We look for the biaxial strain in the (0001) plane that brings the mean nearest-neighbour distance of Ga3InTe4 (P3m1) to 2.6618 Å within 0.0020 Å, using PBE+D3(BJ) in VASP. Only 0, +1.5, +3 and +4.5 % are available as settings for the runs.

At +1.5 %, the first calculation yields 2.6393 Å. The current result is too low. We use the fact that stretching a crystal usually moves its atoms apart and choose +3 % as the next setting. This run gives 2.6505 Å.

Through the last two results, a straight line hits the target near +4.5 %. At +4.5 %, the nearest setting we can use, we get 2.6622 Å. With this run the target 2.6618 Å is met within the tolerance. The search is complete after three runs.